This search concerns NiIrRu2 (P2/m): which pressure brings its Fermi velocity to 3.781 ×10⁵ m/s, within 0.020 ×10⁵ m/s? Each run is a calculation with PBE in GPAW. Calculations are possible at 0, 5, 10 and 20 GPa and at no other settings.

The search begins at 0 GPa, with a result of 3.694 ×10⁵ m/s. Since the first run was made at an extreme setting and returned a value that was too low, the search can continue in one direction only. The next run used 10 GPa and gave 3.867 ×10⁵ m/s. A linear estimate through the two latest runs gives about 5.0 GPa. The run at the nearest setting, 5 GPa, yields 3.783 ×10⁵ m/s. The result lies within the tolerance of the target value, so the search is complete after three runs.